Which of the films with (11-20) faces that contain selenium has the ionisation energy we want

So we have 8 films with (11-20) faces that contain selenium to pick from. Target ionisation energy: 4.519 eV, tolerance 0.050 eV. Calculations are TPSS in VASP, one crystal at a time. The geometries here were relaxed with PBEsol first. These calculations used them as they were.

First, the band gap of each candidate. These come from earlier calculations.

```
candidate	crystal structure	film	band gap (eV)
Zn2SeS(11-20)	R3m	5.8 Å	2.253
Ge4SnTe4Se(11-20)	R3m	4.2 Å	0.627
Pb2SeS(11-20)	P3m1	4.2 Å	1.423
GeSe(11-20)	R3m	15.7 Å	0.597
BeCdSeS(11-20)	R3m	5.8 Å	2.396
SnPbSeS(11-20)	R3m	8.4 Å	1.009
MgZn3Se2S2(11-20)	P3m1	9.8 Å	2.532
Cd3TeSe2(11-20)	P3m1	8.8 Å	1.526
```

Earlier results for films with (11-20) faces that contain selenium show a pattern. Those with a larger band gap mostly have a higher ionisation energy. We use that to pick the next candidate. Start with Zn2SeS(11-20). It comes out at 5.822 eV. Above target. Next is Ge4SnTe4Se(11-20), whose band gap is smaller, at 0.627 eV. We get 4.503 eV. Good. This is the crystal we wanted.